We determine at what strain along [001] under uniaxial stress the density of SiO2 (I4_1/amd) comes to 3.95 g/cm³ within a tolerance of 0.01 g/cm³. The calculations are carried out with PET-MAD-S 1.6 in UPET. Runs are available at -2, -1, 0, +1 and +2 % and at no other setting.

Starting at 0 %, we obtain 3.91 g/cm³. As the current result is too low and stretching a crystal usually lowers its density, the search continues on the side this indicates, with -1 %. That run gives 3.93 g/cm³. Fitting a straight line to the last two results suggests a setting of about -2.0 %. The run at -2 %, which is closest to this estimate, gives 3.95 g/cm³. With this value inside the tolerance, the search is complete after three runs.